Calculations with SevenNet-0 in SevenNet are used to find the pressure at which the lattice parameter c of NiAg2Sn (Pmmn) comes to 5.183 Å, within 0.010 Å. Only the settings 0, 5, 10 and 20 GPa are available for runs.

The first run, at 0 GPa, gives 5.211 Å. Here the value is too high, and pressure usually shortens the lattice parameters. This points to 10 GPa as the next setting, which yields 5.086 Å. The runs at 0 GPa and 10 GPa bracket the target. The next run, at 5 GPa, gives 5.145 Å. The search ends without a match. The target, 5.183 Å, lies between the results of the neighbouring settings 0 GPa and 5 GPa, and both miss it by more than the tolerance. The nearest is 0 GPa at 5.211 Å, and linear interpolation places the target near 2.1 GPa.